# Finding a band gap match among films that contain magnesium

This search looks for a crystal among 10 films that contain magnesium whose band gap comes to 2.951 eV, to within 0.100 eV. Each is calculated in turn with PBEsol in VASP. Mean nearest-neighbour distance of the candidates, from earlier calculations:

| candidate | crystal structure | film | mean nearest-neighbour distance (Å) |
|---|---|---|---|
| CaMgSi(11-20) | P-6m2 | 11.4 Å | 2.793 |
| MgAg3(100) | I4/mmm | 4.1 Å | 2.818 |
| Mg3Al4In2Cu3(001) | – | 11 Å, In at the surface | 2.578 |
| MgCdAg(001) | – | 10 Å, Cd at the surface | 2.835 |
| MgZn3SeS3(010) | Cm | 9.7 Å | 2.317 |
| LuMg(11-20) | – | 10 Å, Lu at the surface | 3.210 |
| MgGeO3(001) | C2/m | 6.2 Å | 1.884 |
| Mg2Zn5Cd3O10(11-20) | – | 8 Å, Mg at the surface | 1.962 |
| MgPbS2(010) | Pmmn | 11.4 Å | 2.609 |
| MgPbSeS(11-20) | P-6m2 | 7.9 Å | 2.638 |

Guide for the selection: in earlier results for films that contain magnesium, mean nearest-neighbour distances and band gaps mostly move in opposite directions. First candidate: MgAg3(100). Band gap: 0.000 eV. The result is below target, so MgGeO3(001), with a smaller mean nearest-neighbour distance of 1.884 Å, is next. It gives 2.966 eV. This crystal is the one the search was looking for.